Target: a volume per atom of 13.17 Å³ ± 0.02 Å³ for W2MoSi6 (C2/m). The setting varied is biaxial strain in the (001) plane, and each run is a PBEsol calculation in GPAW. The available settings are limited to -1, -0.5, 0, +0.5 and +1 %.

Starting at 0 %, the value obtained is 13.38 Å³. It is known that stretching a crystal usually gives it more volume. As the value at this point was too high, -1 % was chosen next and returned 13.16 Å³. As this is close enough to the target of 13.17 Å³, no further runs were needed.